The task is to find the biaxial strain in the plane normal to [111] that brings the volume per atom of SnTe (rock salt) to 31.77 Å³, within 0.09 Å³, with PBE calculations in the unnamed plane-wave code. Runs could be performed at -3.24, 0, +0.63, +0.92 and +1.98 % and at no other settings.

A first calculation at +0.92 % gives 33.23 Å³.

It is known that stretching a crystal usually gives it more volume. As the current value is too high, the next run uses +0.63 % and gives 33.14 Å³.

By a linear estimate from the last two runs, the target lies at about -3.78 %. The nearest setting, -3.24 %, yields 31.81 Å³.

At -3.24 %, the result of 31.81 Å³ lies within the tolerance, and the search ends after three runs.